Which of the 17 crystals that contain indium has a transverse speed of sound within 0.04 km/s of 1.47 km/s? I calculated the candidates in turn with PET-MAD-S 1.6, using UPET. The mean atomic mass is already known for all candidates:

| candidate | structure | mean atomic mass (u) |
|---|---|---|
| MgIn4CuS8 | F-43m | 57.4 |
| In5SbAs3P | Cm | 95.2 |
| InCuPdBi | P3m1 | 123.4 |
| Al2In8Sb3AsP6 | Pm | 79.9 |
| Al2GaInSb4 | Amm2 | 90.7 |
| In3BiAs3P | Amm2 | 101.1 |
| InBi | zinc blende | 161.9 |
| GaIn3Tl4C6 | Pm | 93.1 |
| Al2In2Sb2AsP | Pm | 79.1 |
| InTe | rock salt | 121.2 |
| InCuSeS | P3m1 | 72.3 |
| LiIn2Ru | Heusler | 84.4 |
| AlGaIn4Sb6 | Cm | 107.2 |
| CuInS2 | Pmn2_1 | 60.6 |
| ScInTe2 | R-3m | 103.7 |
| Y3InP4 | Pm-3m | 63.2 |
| InRh | CsCl type | 108.9 |

Among crystals that contain indium, a higher mean atomic mass has generally gone together with a lower transverse speed of sound in earlier results. The selection here is guided accordingly.

Starting with InCuSeS, the result is 1.90 km/s. That is too high, so the next candidate should have a higher mean atomic mass: GaIn3Tl4C6, at 93.1 u. It gave 1.99 km/s. The rule of thumb failed for GaIn3Tl4C6, whose result lies further from the target. Clearly the mean atomic mass is not the only influence. Since the result is above the target, I chose a crystal with a higher mean atomic mass, namely InCuPdBi (123.4 u), which gave 1.45 km/s. This is the crystal in question, and the search ends after three runs.